Using MACE and MACE-MPA-0, we search for the share of Ge replaced by Sn at which Ni2Pd4Ge3 (Amm2) reaches a lattice parameter c of 7.30 Å within 0.04 Å. Calculations are available only at the following settings: 0, 33.3, 66.7 and 100 %.

We begin at 66.7 % and obtain 6.73 Å. One run cannot show whether to increase or decrease the setting, and the value is too low. At 100 % we obtain 7.31 Å.

With this result inside the tolerance, the search ends after two runs. By interpolation, the setting for exactly 7.30 Å is about 99.4 %.